# Finding a target density among crystals of space group Pmm2

Among 14 crystals of space group Pmm2, we want one whose density is 3.215 g/cm³, within 0.400 g/cm³. The density comes from PBE calculations in VASP 6.6.1, one crystal at a time.

Below is the mean atomic mass of each candidate. These values are already known.

```
candidate    mean atomic mass (u)
GeSn3O8                     46.40
AlSbAsP                     63.66
Au6SnSb                    177.79
Al4SbAsP2                   45.82
Pt4PbBi2Sb                 190.91
Ti2NbNiSi8                  39.33
HfTiPb2O6                   73.68
NiAg3                       95.58
TiTaPb2O6                   73.92
Al3SbAsP3                   46.32
CrRu6Mo                     94.30
GaIn3N4                     58.78
ZrHf2NbN4                   74.64
Mg2CdHgTe3S                 97.06
```

This rule holds for crystals of space group Pmm2 in earlier results: if the mean atomic mass is higher, the density is mostly higher too. It guides the search. For Mg2CdHgTe3S, the first candidate, the density is 4.951 g/cm³. The value is above the target. So the next crystal should have a lower mean atomic mass. ZrHf2NbN4 has 74.64 u, and it gives 10.707 g/cm³. ZrHf2NbN4 gives a result further from the target. This contradicts the rule of thumb. Other things besides the mean atomic mass matter. We keep searching. Because the result is too high, a candidate with a lower mean atomic mass followed, namely Al4SbAsP2 with 45.82 u. The calculated value is 3.223 g/cm³. This value is close enough to 3.215 g/cm³. We have found our crystal.